Which share of Ce replaced by Zr gives CeO2 (fluorite) a volume per atom of 12.408 Å³, within 0.200 Å³? Calculations with SevenNet-l3i5 in SevenNet settle this. We pick the answer from 0, 25, 75 and 100 %, because those are the only settings we can run.

We start at 75 % and get 11.906 Å³.

The value is too low. With only one run we cannot tell the direction, so a second run at 0 % follows and gives 13.598 Å³.

The target lies between the results at 0 % and 75 %, so we try 25 %, which lies between them. It gives 13.021 Å³.

Our runs at 25 % and 75 % enclose 12.408 Å³, but both miss it by more than the tolerance, and no setting lies between them. We therefore report 75 % as the closest, with 11.906 Å³. A linear estimate places 12.408 Å³ at about 52 %.